Biaxial strain in the (001) plane and the density of Cs2SnI3Br3 (Fmm2)

This entry tracks a search over biaxial strain in the (001) plane for Cs2SnI3Br3 (Fmm2). The target is a density of 4.11 g/cm³ within 0.01 g/cm³, and each run uses PBE in VASP 6.6.1. Of all possible settings, only 0, +0.75, +1.5 and +2.25 % can be used in a run.

The search starts at 0 %, which gives 4.17 g/cm³.

Because stretching a crystal usually lowers its density, a value that is too high means stepping toward +1.5 %. Result: 4.11 g/cm³. That is within tolerance, so the search stops here.